### Target lattice parameter a of Si3Sn5 (Cm): scan over share of Sn replaced by C

The question was at which share of Sn replaced by C the lattice parameter a of Si3Sn5 (Cm) would come to 15.363 Å, with a tolerance of 0.050 Å. Calculations with LDA in CP2K were used to answer it. Runs were limited to 0, 5, 10 and 20 %, and the answer was sought among these settings only.

The first run, at 20 %, gave 14.913 Å. The opening run sat at one end of the range of settings, and its result was too low. That left settings on one side only, and the run at 5 % that followed gave 15.594 Å.

The last two runs, joined by a straight line, pointed to about 10.1 %. The next run was therefore made at 10 %, the nearest available setting, and gave 15.351 Å. With this result inside the tolerance, the search was complete after three runs.